# Pressure needed for the target volume per atom of HfN (NiAs type)

At which pressure does the volume per atom of HfN (NiAs type) come to 11.148 Å³, within 0.030 Å³? We answer this with PET-OMAD-S calculations in UPET. At present, runs can be done only at 0, 5, 10 and 15 GPa.

At 0 GPa, the first run gives 11.342 Å³.

The value so far is too high. Since pressure lowers the volume per atom, the next run used 10 GPa, which gave 10.942 Å³.

A straight line through the last two runs reaches the target at about 4.9 GPa. The nearest available setting, 5 GPa, gives 11.128 Å³.

The target, 11.148 Å³, is met within tolerance. Search complete.